The task in this exercise is to find the share of V replaced by Hf that brings the density of states near the Fermi level of VCo (CsCl type) to 0.87 states/eV per atom, to within 0.01 states/eV per atom, using TPSS as implemented in VASP. These values were computed on structures relaxed beforehand with r2SCAN. Calculations are available only at the following settings: 0, 25, 50, 75 and 100 %.

The first run, at 100 %, gives 0.67 states/eV per atom. Our first choice was an extreme setting, and it produced a value that is too low. Only one side of the range is left to search. Running 75 % gives 0.69 states/eV per atom. That step went the right way but not far enough, so the next run is at 50 %, further on. It gives 0.87 states/eV per atom. That value lies close enough to the target of 0.87 states/eV per atom, and the search stops after three runs.

Below, the runs just described are set out in the order they were performed.

```
share replaced (%)  DOS within 0.4 eV of the Fermi level (states/eV per atom)
100                                                                      0.67
75                                                                       0.69
50                                                                       0.87
```